The volume per atom of NbWTeS3 (P-6m2) should come to 19.306 Å³ (tolerance 0.010 Å³). The strain along [11-20] under uniaxial stress is varied, and each setting is calculated with PBE+D3(BJ) in VASP. We can set up runs at -2.4, -1.6, -0.8 and 0 % and at no other setting.

At -0.8 % the result is 19.220 Å³.

Stretching a crystal usually gives it more volume. With the value too low, that points to 0 % as the next setting. Result: 19.305 Å³. Close enough to 19.306 Å³. Stopped after two runs.